This section looks for the pressure at which the volume per atom of LaS (rock salt) comes to 24.63 Å³ (to within 0.02 Å³). The calculations use PET-OMAD-S in UPET. Runs are possible at 0, 0.5, 1, 1.5 and 2 GPa and at no other settings.

At 0 GPa, the starting point, the result is 24.69 Å³. The current value is too high. It is known that pressure lowers the volume per atom, so the appropriate next step is 0.5 GPa, for which the value is 24.58 Å³. No available setting meets the tolerance. The neighbouring settings 0 GPa and 0.5 GPa give results on either side of 24.63 Å³, and the closest is 0.5 GPa, at 24.58 Å³. Interpolating linearly between them, the target would be reached at roughly 0.27 GPa.